Matching a target maximum zone-centre phonon frequency without LO shift within crystals of space group P4/mmm that contain nickel

Which of 14 crystals of space group P4/mmm that contain nickel has a maximum zone-centre phonon frequency without LO shift of 330 cm⁻¹, within 10 cm⁻¹? Maximum zone-centre phonon frequency without LO shift is calculated one candidate at a time with PET-OMat-S in UPET. Candidates and their known mean atomic mass:

```
candidate   mean atomic mass (u)
Ni2AuSn                      108
SrNiCO2                       38
TiNbAl2Ni4                    54
FeNi6Pt                       75
Fe5Co3Ni2                     57
Fe2Co5Ni                      58
NiAgIr2                      138
Ta4Co4NiRu                   112
Al3Ni2Rh                      50
NiSi2                         38
Fe4Ni3Pt                      74
FeNi2Mo                       67
Mn5Ni2Pt3                     98
MnCoNi6                       58
```

In earlier results for crystals of space group P4/mmm that contain nickel, the maximum zone-centre phonon frequency without LO shift is mostly lower when the mean atomic mass is higher. This is used to pick candidates.

The first candidate, MnCoNi6, gives 279 cm⁻¹. That is too low, so the next candidate has a lower mean atomic mass: SrNiCO2, with 38 u. It gives 581 cm⁻¹. Linear estimate from the last two results: mean atomic mass about 55 u. Closest remaining is TiNbAl2Ni4, at 54 u, giving 326 cm⁻¹. This crystal lies within tolerance of the target, and the search is complete.